Which of 10 crystals that contain nitrogen has a density of 6.5 g/cm³, within 0.2 g/cm³? We calculate the density with PBE in VASP 6.6.1, one candidate at a time.

The table below lists the mean atomic mass of each candidate, which is already known.

| candidate | mean atomic mass (u) |
|---|---|
| V3AlN4 (P-43m) | 29.5 |
| TaN (P1) | 97.5 |
| Si7N (P-43m) | 26.3 |
| Ga3InN4 (P3m1) | 47.5 |
| Mg3Sn2N2 (C2/m) | 48.3 |
| Ga3AsN2 (P-3m1) | 52.0 |
| RbAlH8N4 (P4/n) | 12.6 |
| NbN (rock salt) | 53.5 |
| Si3N4 (I-43d) | 20.0 |
| Ga4AsN3 (Pm) | 49.5 |

In earlier results for crystals that contain nitrogen, the mean atomic mass and the density mostly rise together, so a higher mean atomic mass points to a higher density. This guides the choice. For Mg3Sn2N2, the first candidate, the calculated density is 4.1 g/cm³. Since the result is below the target, we look for a higher mean atomic mass. NbN, at 53.5 u, gives 8.2 g/cm³. From a linear estimate, a mean atomic mass of about 51.3 u should hit the target. Of the remaining crystals, Ga3AsN2 is closest at 52.0 u, and its result is 6.6 g/cm³. That is close enough to 6.5 g/cm³, and the search among the crystals is complete.